## Finding the biaxial strain in the (0001) plane that gives CdCl2 (R-3m) a wanted minimum direct gap

For CdCl2 (R-3m), we look for the biaxial strain in the (0001) plane that brings the minimum direct gap to 4.13 eV, within 0.01 eV. Each setting is calculated with r2SCAN+D3(BJ), using VASP. Only the following settings can be run: -1.5, -0.75, 0, +0.75 and +1.5 %.

The first run, at 0 %, gives 4.32 eV. That is higher than wanted, but from one run the direction is unclear. A run at +0.75 % gives 4.22 eV. From the last two results, a straight line meets the target at roughly +1.42 %. The run at +1.5 %, the closest available, gives 4.13 eV. With this, the target 4.13 eV is met within the tolerance. The search is complete.